Calculations with MACE-MPA-0 in MACE 0.3.16 were run one candidate at a time to find which of 14 crystals that contain germanium gives an elastic constant C13 of 110.4 GPa within 3.0 GPa.

From earlier calculations, the volume per atom was available for every candidate:

```
candidate	structure	volume per atom (Å³)
CuGeBiSe	R3m	26.671
TaVGe2	R-3m	16.646
Ti3Ni3SiGe2	P-6	13.768
Zr3Ge3N8	R3	12.987
Si3GeSn2	P3m1	25.610
Zr2Ti2SiGe	P4mm	18.095
NbGe2Sn	P-4m2	27.699
LuPdGe	P6_3mc	19.162
Sc2Zn4FeGe2	I4/mmm	17.407
Zn3GeO4	P3m1	13.533
Si5Ge4C	R3m	19.560
GeSnPb2	P-4m2	35.546
SrTi2GeO6	P4/mmm	12.062
Ti2GePbO6	P4/mmm	12.192
```

Previous results for crystals that contain germanium had shown that a larger volume per atom was mostly accompanied by a lower elastic constant C13, and the next pick was based on this.

The search started with Zr2Ti2SiGe, which gave 72.0 GPa. Too low. The next candidate, SrTi2GeO6, had a smaller volume per atom (12.062 Å³) and gave 107.7 GPa. This crystal fulfilled the target, 110.4 GPa, and the search ended after two runs.